We determine the pressure at which Na2Cd3Te4 (P-43m) has a volume per atom of 31.7 Å³. The tolerance is 0.1 Å³. Calculations use PBE+D3(BJ) as implemented in SIESTA 5.4.2. Calculations are available only at 0, 0.5, 1 and 1.5 GPa.

The first run, at 1 GPa, gives 32.1 Å³. The current result is too high. It is known that pressure lowers the volume per atom. This points to 1.5 GPa, which yields 31.7 Å³. The search is complete after two runs, as this result lies within the tolerance.